Which of the crystals of two elements has the wanted minimum direct gap?

Among 8 crystals of two elements, we look for one with a minimum direct gap of 4.848 eV, within 0.100 eV. The minimum direct gap is calculated with revPBE using PySCF, for one candidate after another. The crystal structures were relaxed beforehand with r2SCAN, a different method from the one used for these values.

The following table lists the candidates together with their mean atomic mass, which is already known.

```
candidate         mean atomic mass (u)
CaO (rock salt)                  28.04
ZnS (P3m1)                       48.72
In3Ru (P4_2/mnm)                111.38
ZnO (rock salt)                  40.69
ZnTe (P3m1)                      96.49
SiGe (wurtzite)                  50.36
ZnSe (P3m1)                      72.18
MgO (rock salt)                  20.15
```

Since earlier results for crystals of two elements show that a higher mean atomic mass mostly goes with a smaller minimum direct gap, we can use the mean atomic mass to guide the choice.

Our first choice is In3Ru, and its minimum direct gap turns out to be 0.623 eV.

Below the target: a lower mean atomic mass is needed, and MgO, at 20.15 u, gives 4.871 eV.

With this result the search ends: this crystal is the one that was looked for.